The task: find the share of Sb replaced by As at which ScSb (rock salt) has a mean nearest-neighbour distance of 2.78 Å, give or take 0.01 Å. Calculations with LDA, run in GPAW 26.7.0, will answer it. In this tutorial, the only settings we can run are 0, 25, 50, 75 and 100 %.

The first calculation, at 75 %, gives 2.73 Å.

This value is below the target, and one point alone does not show the direction to move. A second run at 100 % gives 2.68 Å.

From the last two runs, a linear estimate puts the target at roughly 50 %. We take 50 %, the nearest available setting, and obtain 2.78 Å.

That is within the tolerance of the target, so the search is finished.